# Search among films with (010) faces for a target minimum direct gap

The task is to find which of 12 films with (010) faces has a minimum direct gap of 2.50 eV, within 0.10 eV. The minimum direct gap is calculated for one candidate at a time, with r2SCAN in the unnamed plane-wave code. For each candidate, the mean nearest-neighbour distance is already known from previous calculations. The table collects these values.

| candidate | crystal structure | film | mean nearest-neighbour distance (Å) |
|---|---|---|---|
| SrAgBiSe3(010) | P2_1/m | 10.4 Å | 2.74 |
| Ta2O5(010) | Pmmn | 19.7 Å | 1.91 |
| GaInAsP(010) | Cm | 10.3 Å | 2.43 |
| CdGeN2(010) | Pna2_1 | 10.3 Å | 1.92 |
| In3AsP2(010) | Imm2 | 12.6 Å | 2.55 |
| MgWO4(010) | P2/c | 11.5 Å | 1.86 |
| SnPb4Te2S3(010) | I4mm | 9.3 Å | 2.86 |
| Mg4ZnO5(010) | Immm | 4.2 Å | 2.10 |
| Cd2Ag3BiO6(010) | C2/m | 10.1 Å | 2.10 |
| NaCdSb(010) | Pnma | 4.7 Å | 2.89 |
| ScAl3Ga2N6(010) | C2/m | 13.4 Å | 1.99 |
| LaInCu2O4(010) | C2/m | 9.1 Å | 1.91 |

For films with (010) faces, earlier results link mean nearest-neighbour distance and minimum direct gap. A higher value of one mostly comes with a lower value of the other. The choice of candidates follows this.

In3AsP2(010) is calculated first. It gives 1.15 eV. This result is too low. A crystal with a smaller mean nearest-neighbour distance is therefore next. This is Cd2Ag3BiO6(010), with a mean nearest-neighbour distance of 2.10 Å. It gives 0.21 eV. The result for Cd2Ag3BiO6(010) moved away from the target, against the rule of thumb. So the mean nearest-neighbour distance is not all that counts. The search goes on. Since the value falls short of the target, the next candidate has a smaller mean nearest-neighbour distance. This is MgWO4(010) (1.86 Å), which yields 4.01 eV. A linear estimate gives about 1.96 Å for the mean nearest-neighbour distance. Among the remaining crystals, ScAl3Ga2N6(010) at 1.99 Å is nearest. It gives 0.84 eV. The straight line through the last two results points to a mean nearest-neighbour distance of about 1.92 Å. The next candidate is CdGeN2(010), at 1.92 Å. Its value is 1.46 eV. The target is higher than this. A smaller mean nearest-neighbour distance is needed. Ta2O5(010), with 1.91 Å, yields 2.45 eV. The tolerance is met. The search ends after six runs.